Goal: a work function of 4.381 eV for Al2Ru (I4/mmm), within 0.004 eV, by choosing the thickness of a film with (110) faces. Method: PBE, run in VASP. Only the settings 4.5, 8.9, 13.4 and 17.8 Å are open to us.

The search starts at 4.5 Å, which gives 4.496 eV.

The first run used an extreme setting. Its value is too high. Only settings on one side remain. The next run uses 13.4 Å. It gives 4.394 eV.

The last step helped but fell short. Going on to 17.8 Å gives 4.383 eV.

The result is close enough to 4.381 eV. The search is complete after three runs.